Finding the pressure at which BaF2 (fluorite) reaches a target minimum direct gap

The exercise asked at which pressure the minimum direct gap of BaF2 (fluorite) reached 9.61 eV, within 0.03 eV. Calculations with HSE06 in VASP were used to answer it. The structures used here had first been relaxed with a different method, PBEsol. Runs could be carried out only at 0, 2.5, 5, 7.5 and 10 GPa, so the search was restricted to these settings.

We began at 0 GPa and obtained 8.96 eV. With the first run at the end of the available range and its result too low, every remaining candidate lay on one side. We took 5 GPa next and obtained 9.33 eV. The direction was right, though the step was too small. A run at 7.5 GPa, further along, gave 9.48 eV. According to a straight line through the two latest points, the target lay near 9.7 GPa. A run at 10 GPa, as close to this as possible, gave 9.62 eV. This fell within the tolerance, so the search was complete after four runs.